Among 14 films that contain cadmium, we look for a surface energy of 0.918 J/m². A deviation of up to 0.020 J/m² is accepted. Candidates are calculated one by one with Stillinger-Weber, using LAMMPS.

From earlier calculations, the mean nearest-neighbour distance of each candidate is known:

```
candidate,crystal structure,film,mean nearest-neighbour distance (Å)
CdS(110),zinc blende,12.5 Å,2.5263
CdHg4S5(100),Imm2,8.3 Å,2.5326
Zn4CdTe4Se(100),Imm2,8.6 Å,2.5875
Zn4CdS5(11-20),R3m,7.7 Å,2.3533
Cd3Te2Se(010),Imm2,20.6 Å,2.6887
ZnCdSeS(010),Pmc2_1,21.1 Å,2.4441
Zn2CdS3(100),I-4m2,7.9 Å,2.3721
Cd2TeSe(100),Pmn2_1,8.9 Å,2.6677
Cd5SeS4(100),Imm2,8.3 Å,2.5351
CdZnS2(11-20),R3m,11.8 Å,2.3865
Zn4CdSe4S(100),Imm2,8.2 Å,2.4346
ZnCd3Se2S2(010),Cm,10.4 Å,2.4696
Cd2HgTe2Se(11-20),P3m1,9.0 Å,2.7104
Cd6TeS5(100),C2,12.6 Å,2.5489
```

For films that contain cadmium, a larger mean nearest-neighbour distance mostly means a lower surface energy. We use this to choose the next candidate.

First candidate: Cd6TeS5(100). Result: 0.872 J/m². This is too low. So the next crystal should have a smaller mean nearest-neighbour distance. We take CdS(110), with mean nearest-neighbour distance 2.5263 Å. It gives 0.919 J/m². So this is the crystal we were looking for.